Pressure and the volume per atom of RuMoTe2Se2 (P2/m)

For RuMoTe2Se2 (P2/m), the question was at which pressure its volume per atom would equal 20.5 Å³, within 0.1 Å³. It was answered with LDA calculations run in SIESTA. The settings open to the runs were limited to 0, 1, 2 and 4 GPa.

A first run was made at 0 GPa, giving 21.2 Å³.
At this point the result was too high. It is known that pressure lowers the volume per atom, so the search moved to 1 GPa. This gave 21.1 Å³.
The last step went the right way but not far enough, so the next run was at 4 GPa, further on. It gave 20.5 Å³.
That value was close enough to 20.5 Å³, and the search stopped there, having taken three runs.

The runs described above are collected in the table below, in the order in which they were performed.

| pressure (GPa) | volume per atom (Å³) |
|---|---|
| 0 | 21.2 |
| 1 | 21.1 |
| 4 | 20.5 |